# The lattice parameter c of MnNF (Pmn2_1) as a function of the pressure

Using r2SCAN in VASP 6.6.1, we seek the pressure for which the lattice parameter c of MnNF (Pmn2_1) comes to 4.310 Å, allowing a tolerance of 0.006 Å. Runs were possible at 0, 2, 4 and 8 GPa and at no other settings, which limits the question to these points.

A first calculation at 0 GPa gives 4.367 Å.

The value so far was too high. Because pressure usually shortens the lattice parameters, the next run used 4 GPa, which gave 4.308 Å. The result falls within the tolerance, which ends the search after two runs.